Runs with PBE+D3(BJ) in GPAW 26.7.0 were used to locate the biaxial strain in the (0001) plane at which the mean nearest-neighbour distance of GaSe (R3m) equals 2.462 Å to within 0.001 Å. We can run the calculations at -0.75, 0, +0.75 and +1.5 % and at no other setting.

Starting at 0 %, the result is 2.467 Å. So far the value is too high. The next setting follows from the fact that stretching a crystal usually moves its atoms apart, which points to −0.75 %. Its result is 2.462 Å. With this result inside the tolerance, the search is complete after two runs.